Which of these 11 crystals that contain indium has a volume per atom of 13.9 Å³, to within 0.6 Å³? We find out by calculating candidates one after another with PBE in VASP. The table gives the mean atomic mass of each candidate, which is known in advance.

```
candidate,structure,mean atomic mass (u)
In7AsP6,Imm2,76.04
CaIn4Ni,Cmcm,93.01
Al3InSb2P2,Cm,62.65
Y2In3BAs6,Cm,81.88
AlIn5N6,P3m1,57.09
InPN2,P3m1,43.45
Zn3In2,R-3m,85.16
GaInBAs3,P3m1,70.02
In2Te3,Imm2,122.49
Sc8GaInN10,P-1,34.21
Hf3InN4,Pm-3m,88.29
```

Earlier work on crystals that contain indium gives a useful rule of thumb: higher mean atomic mass, mostly larger volume per atom. That is what steers the next pick. First up is In2Te3, with a volume per atom of 38.3 Å³. The result is above target, so a lower mean atomic mass is called for. AlIn5N6 has 57.09 u and comes out at 15.2 Å³. Since the value is too high, we try InPN2, which has a lower mean atomic mass of 43.45 u. Result: 14.0 Å³. This is the crystal we were looking for, so the search stops after three runs.